At which share of Ga replaced by In does the longitudinal speed of sound of Ga3AsP2 (Cc) come to 4.537 km/s, within 0.030 km/s? This is determined with PET-OMat-S in UPET. Calculations are available for 33.3, 66.7, 83.3 and 100 % only.

The first calculation, at 66.7 %, results in 4.662 km/s. The value exceeds the target, but the direction of change cannot be told from a single run. A further run at 100 % gives 4.396 km/s.

The target is estimated at about 82 % by a straight line through the last two points. A run at 83.3 %, the nearest available setting, gives 4.518 km/s. This result lies within the tolerance, so no further runs are made.